We search 9 crystals that contain barium for one with a minimum direct gap of 1.835 eV. A deviation of up to 0.080 eV is accepted. Each candidate is calculated in turn with mTASK in VASP 6.6.1. The structures used here were not relaxed with the same method. Their relaxation had been done with r2SCAN.

For every candidate, the mean atomic mass is known beforehand. The following table gives it.

```
candidate   structure  mean atomic mass (u)
Ba3In2O6       I4/mmm                  67.1
Ba2ZrTiO6        P4mm                  51.0
Ba2AuAs       Heusler                 136.6
BaMoO4         I4_1/a                  49.5
Ba2HfTiO6        P4mm                  59.7
Ba2TaBiO6         R-3                  76.1
Ba2CdSe2F2      P-4m2                  83.3
Ba2TaAlO6       Fm-3m                  57.9
Ba2TiSnO6        P4mm                  53.7
```

Among crystals that contain barium, a higher mean atomic mass mostly goes with a smaller minimum direct gap. Earlier results show this. We use it to choose the next candidate.

Ba2HfTiO6 is the first candidate. It gives a minimum direct gap of 3.741 eV. The result is too high. The search moves to a higher mean atomic mass. The next candidate is Ba2AuAs, at 136.6 u. It yields 1.835 eV. This value is close enough to 1.835 eV. The search is complete after two runs.